Our aim is a minimum optical phonon frequency of 98 cm⁻¹ for HfAu2 (I4/mmm), within 1 cm⁻¹. The setting to vary is the pressure, and each run is a PBEsol calculation in VASP 6.6.1. Runs can be done at 0, 2, 4 and 8 GPa, but not at any setting in between or beyond.

The first run, at 8 GPa, gives 112 cm⁻¹. Starting at one end of the range gave a value above what we want. From here the search can only go one way, so we try 4 GPa. The result is 106 cm⁻¹. Drawing a straight line through the last two points puts the target near -1.3 GPa, so we run at 0 GPa, the closest setting available, and get 99 cm⁻¹. This result is close enough, so no further runs are needed.

The runs discussed so far are summarised below in the order they were done.

| pressure (GPa) | min. optical phonon at Γ (cm⁻¹) |
|---|---|
| 8 | 112 |
| 4 | 106 |
| 0 | 99 |